The search looks among 12 films with (110) faces for one with an ionisation energy of 5.763 eV, within 0.100 eV. Candidates are calculated one by one with PBEsol in the unnamed plane-wave code. Earlier calculations give the mean nearest-neighbour distance for every candidate, as listed below.

| candidate | crystal structure | film | mean nearest-neighbour distance (Å) |
|---|---|---|---|
| YPO4(110) | I4_1/amd | 9.7 Å | 1.67 |
| AlP(110) | – | 12 Å, P at the surface | 2.34 |
| HfSiO4(110) | I4_1/amd | 11.6 Å | 1.72 |
| BeTe(110) | zinc blende | 13.9 Å | 2.40 |
| AlN(110) | zinc blende | 9.3 Å | 1.85 |
| CuI(110) | zinc blende | 12.6 Å | 2.53 |
| GaAlN2(110) | P4/mmm | 12.4 Å | 2.05 |
| Ca2Ti2MnO8(110) | C2/m | 15.6 Å | 1.93 |
| SrCaTe2(110) | P4/mmm | 9.7 Å | 3.17 |
| MgZnTe2(110) | I-42d | 15.5 Å | 2.65 |
| AlAs(110) | – | 14 Å, As at the surface | 2.44 |
| LaTaO4(110) | Cmc2_1 | 3.8 Å | 1.96 |

The choice among films with (110) faces is guided by earlier results. Within films with (110) faces, a larger mean nearest-neighbour distance mostly comes with a lower ionisation energy.

MgZnTe2(110) comes first and gives an ionisation energy of 5.493 eV. The result falls short of the target. AlAs(110), whose mean nearest-neighbour distance is smaller at 2.44 Å, follows and gives 5.370 eV. The result for AlAs(110) moved away from the target, against the rule of thumb. So the mean nearest-neighbour distance is not all that counts, and the search goes on. Since the value is below the target, AlP(110) is chosen for its smaller mean nearest-neighbour distance of 2.34 Å. Its result is 5.741 eV. This crystal meets the target of 5.763 eV, so the search stops here.